**Screening crystals that contain carbon for a target mean nearest-neighbour distance**

Which of 13 crystals that contain carbon has a mean nearest-neighbour distance of 2.2229 Å, within 0.0200 Å? Calculations in VASP with PBEsol answer this, one candidate after another.

The table below lists the mean atomic mass of each candidate. These values are already known.

```
candidate,mean atomic mass (u)
TiTaCN (R3m),63.71
V2InC (P6_3/mmc),57.18
TaW3C2N2 (Pmm2),98.06
Mo2Si5C7 (R3m),29.74
NbSiC2 (R3m),36.25
V6BC3 (Amm2),35.25
TaMoC2 (P4/mmm),75.23
Ca3Hf3Si2C2 (P-4m2),73.59
Nb6P5C (P2/m),60.36
Li2Sn2C3 (R3m),41.05
Ga2CS (R-3m),45.88
NbCd2C2 (Imm2),68.35
Ti2Ta3Sn2C3 (P3m1),91.20
```

Among crystals that contain carbon, a higher mean atomic mass mostly goes with a larger mean nearest-neighbour distance. Earlier results show this. We use it to choose the next candidate.

V6BC3 is the first candidate. It gives a mean nearest-neighbour distance of 2.0730 Å.

Since the result is too low, the next candidate has a higher mean atomic mass. It is V2InC, whose mean atomic mass is 57.18 u. The calculation gives 2.2346 Å.

This is within the tolerance of the target. This crystal is the one we were looking for.